SIESTA 5.4.2 calculations with AM05 guide the search. The target is a transverse strain of 0.111 % for TiMoCN (P3m1), within 0.020 %. We vary the strain along [1-100] under uniaxial stress. We can run the calculation only at -1, -0.5, +0.5 and +1 %.

We begin with +1 %. This gives −0.198 %.
Here a crystal that is stretched in one direction usually shrinks across it. Our result is too low, so +0.5 % is the sensible next step. It yields −0.104 %.
Fit a straight line to the last two points. It predicts the target at about −0.64 %. At −0.5 %, the nearest setting, we obtain 0.102 %.
The result is within the tolerance, so no further run is needed.